At which pressure does the volume per atom of CsGaO2 (Fd-3m) reach 17.2 Å³, within 0.1 Å³? PBEsol calculations in CP2K are used to find out. Runs are available only at 0, 5, 10 and 15 GPa.

A first calculation at 0 GPa yields 18.9 Å³.

Because pressure lowers the volume per atom, a value that is too high calls for a move toward 10 GPa. That run gives 17.2 Å³.

The result matches the target of 17.2 Å³ within the tolerance, so the search stops after two runs.